Determination of the biaxial strain in the (100) plane required for a target volume per atom in Fe2Ni5Pt (Pmmm)

The biaxial strain in the (100) plane at which the volume per atom of Fe2Ni5Pt (Pmmm) reaches 11.045 Å³, within 0.020 Å³, was determined from PBEsol calculations performed with VASP. The available settings are restricted to -3.6, -2.4, -1.2 and 0 %.

The search was started at 0 %, where 11.279 Å³ was found.

The value obtained so far was too high. Since stretching a crystal usually gives it more volume, the search moved to -2.4 %, which gave 11.032 Å³. This is within the tolerance, and the search was therefore ended.